The question here is at which share of Si replaced by Ge the mean nearest-neighbour distance of Si (I4/mmm) reaches 2.3696 Å, within 0.0050 Å. We answer it with Tersoff calculations in LAMMPS. Only the following settings are available for runs: 0, 37.5, 62.5, 87.5 and 100 %.

We start at 0 % and get 2.3346 Å. With the first run at the end of the range already too low, every remaining candidate lies on one side. The workflow picks 37.5 % and obtains 2.3717 Å.

Since the value is within the tolerance, the workflow stops at this point. Interpolated between runs, the setting for exactly 2.3696 Å comes to about 35.4 %.